Which of 10 crystals of space group R-3c has a mean nearest-neighbour distance of 2.09 Å, within 0.05 Å? To find out, the mean nearest-neighbour distance is calculated with PBEsol in Quantum ESPRESSO 7.5, one candidate at a time. The following table lists the known mean atomic mass of each candidate.

| candidate | mean atomic mass (u) |
|---|---|
| Al5Rh | 39.64 |
| In2C3N6 | 31.79 |
| ZnCO3 | 25.08 |
| CdCO3 | 34.48 |
| MgTiO3 | 24.03 |
| LaVO3 | 47.57 |
| InBO3 | 34.73 |
| Cs6Cl4O | 86.84 |
| Al5Ni | 32.27 |
| AlGaSe3 | 66.72 |

Among crystals of space group R-3c, a higher mean atomic mass has mostly gone with a larger mean nearest-neighbour distance in earlier results, and the search uses this to pick candidates.

The search starts with AlGaSe3, whose mean nearest-neighbour distance turns out to be 2.40 Å. That is too high, so the next candidate should have a lower mean atomic mass: LaVO3, at 47.57 u. It gives 2.06 Å. This is the crystal the search was looking for, found after two runs.